Which share of Sb replaced by As brings the mean nearest-neighbour distance of InSb (zinc blende) to its target value

Our aim was to locate the share of Sb replaced by As at which InSb (zinc blende) has a mean nearest-neighbour distance of 2.669 Å, allowing a deviation of 0.010 Å, and we did this through a series of r2SCAN+D4 calculations in the unnamed code. The set of settings we were able to run comprises 0, 25, 50, 75 and 100 % and nothing else.

We began at 50 % and obtained 2.705 Å.

Since the value was above the target and one run alone gave no indication of direction, we tried 0 % next and obtained 2.827 Å.

Following a straight line through the previous two results, we expected to meet the target at about 65 %. The closest available setting, 75 %, gave 2.672 Å.

That is close enough to the target of 2.669 Å, and no further runs were needed.